## Search over biaxial strain in the (110) plane for a set minimum direct gap of GaN (zinc blende)

The minimum direct gap of GaN (zinc blende) should come to 2.096 eV (tolerance 0.030 eV). The biaxial strain in the (110) plane is varied, and each setting is calculated with r2SCAN in the unnamed plane-wave code. Runs can be done only at 0, +1, +2 and +3 %.

Beginning with 0 %, the value comes out at 2.168 eV. With the first run at the end of the range and the result too high, the search can only go one way. +2 % comes next and gives 1.830 eV. Since the target falls between 0 % and +2 %, the next run is at +1 %, between them: 2.003 eV. Result: no setting found. The target, 2.096 eV, lies between what 0 % and +1 % give. These two are neighbours and both fall outside the tolerance. Of the two, 0 % is closer, at 2.168 eV. A linear estimate places the target near +0.4 %.